# Searching among crystals that contain scandium for a prescribed bulk modulus

Calculations with PET-OMat-S in UPET are performed on one candidate at a time to find which of 11 crystals that contain scandium has a bulk modulus of 97.01 GPa, within 4.00 GPa.

Earlier calculations provide the formation energy for each candidate, as summarized below.

```
candidate	structure	formation energy (eV/atom)
YSc2In2N5	C2/m	-1.01
YSc2InN4	Cm	-1.33
ScPd3	Cu3Au type	-0.85
ScZrHf2N	Cmcm	-0.73
ScGa2InN4	Pm	-0.63
ScZnAu	Cmcm	-0.62
ScAl2GaN4	P4/mmm	-1.03
ScGe3B3	R3m	0.37
Sc5InN6	C2/m	-1.58
YSc2InN4	P1	-1.32
Sc5In2N7	I4/mmm	-1.30
```

In earlier results for crystals that contain scandium, crystals with a higher formation energy were mostly found to have a lower bulk modulus, and this was taken into account in choosing the next candidate. Calculation of Sc5InN6 as the first candidate yields 187.27 GPa. The result lies above the target. Accordingly, ScGa2InN4, whose formation energy of -0.63 eV/atom is higher, is calculated next and gives 141.22 GPa. From a straight line through the last two points, the target is expected near a formation energy of 0.28 eV/atom. Among those remaining, ScGe3B3 (0.37 eV/atom) is nearest, and its calculation gives 87.03 GPa. To raise the result, a crystal with a lower formation energy is selected: ScZnAu (-0.62 eV/atom). Its calculation yields 96.38 GPa. This crystal is therefore the one that was sought, and the search was concluded after four runs.